To identify a crystal with a volume per atom of 11.5 Å³ (tolerance 0.3 Å³) among 11 crystals that contain oxygen, RPBE calculations were run in VASP for one candidate at a time. The search was guided by the known mean atomic mass of each candidate, given in the table below.

```
candidate  structure  mean atomic mass (u)
CoO          WC type                  37.5
CO2            I-42d                  14.7
Cu3O2         I4/mmm                  44.5
HfIn4SiO6         C2                  63.5
Cu2O           Pn-3m                  47.7
BaTiO3          P4mm                  46.6
HfO2          rutile                  70.2
NiO        rock salt                  37.3
EuO        rock salt                  84.0
Sr3SnO         Pm-3m                  79.5
Fe2O3           R-3c                  31.9
```

Candidates were selected using the trend found earlier for crystals that contain oxygen: a higher mean atomic mass mostly came with a larger volume per atom.

The initial candidate, CO2, gave a volume per atom of 8.1 Å³.

The value was below the target. A crystal with a higher mean atomic mass, Fe2O3 at 31.9 u, was calculated next and yielded 9.3 Å³.

According to a linear estimate, the target corresponded to a mean atomic mass of about 63.4 u. The next candidate was HfIn4SiO6 (63.5 u), which gave 16.2 Å³.

A straight line through the last two results placed the target at a mean atomic mass of about 42.0 u. Of the remaining candidates, Cu3O2 came closest (44.5 u) and gave 12.7 Å³.

Fitting a straight line to the last two points gave a mean atomic mass of roughly 38.0 u for the target. The candidate nearest to this, CoO (37.5 u), gave 9.8 Å³.

The search ended without a match. From the results obtained and the rule that guided the search, the mean atomic mass of the wanted crystal was expected to lie between 37.5 u and 44.5 u, but none of the untried candidates fell in that range. The closest result was that of Cu3O2, at 12.7 Å³.